## Finding the right biaxial strain in the (001) plane for a chosen volume per atom in GeSnTe2 (P4/mmm)

The goal is a volume per atom of 31.8 Å³ for GeSnTe2 (P4/mmm), give or take 0.1 Å³. The question is what biaxial strain in the (001) plane gets there. We use PET-OMat-S calculations in UPET 0.3.1 to find out. Runs were possible at a fixed set of settings only. These were 0, +1, +2 and +3 %.

At +2 %, the calculation gives 31.2 Å³. The current value is too low. Here the physics helps, since stretching a crystal usually gives it more volume. The next setting is therefore +3 %. It gives 31.8 Å³. The value is within the tolerance. No further runs are needed.